We have 11 crystals that contain magnesium. We look for one with a band gap of 4.80 eV, within 0.10 eV. Each candidate is calculated separately with PBE0@PBE, using GPAW. The atomic positions and cells had already been relaxed with PBEsol. We start from the mean atomic mass, which is known for all candidates:

```
candidate	structure	mean atomic mass (u)
MgZn4Hg3S8	Pm	72
MgZnO2	Pmmm	30
MgZnO2	Pmm2	30
MgCdS2	P3m1	50
Mg3Zn3Se2S4	Cm	46
NaMgF3	cubic perovskite	21
MgGeO3	Cmcm	29
MgPbN2	R-3m	65
MgGeN2	Pna2_1	31
MgAl2S4	spinel	30
MgSnO2	P2_1/m	44
```

What do earlier results tell us? For crystals that contain magnesium, the band gap is mostly smaller when the mean atomic mass is higher. We pick candidates with this in mind. First we calculate MgPbN2. This gives 1.54 eV. The value is below the target. The next candidate should have a lower mean atomic mass. We take MgSnO2, whose mean atomic mass is 44 u. The result is 3.28 eV. Draw a straight line through the last two points. It meets the target near a mean atomic mass of 26 u. The closest remaining candidate is MgGeO3 (29 u). The result is 5.22 eV. Fit a straight line to the last two results. The target then lies at a mean atomic mass of roughly 32 u. So we take MgGeN2, whose mean atomic mass is 31 u. It gives 4.77 eV. The search ends here, since this crystal is the one we looked for.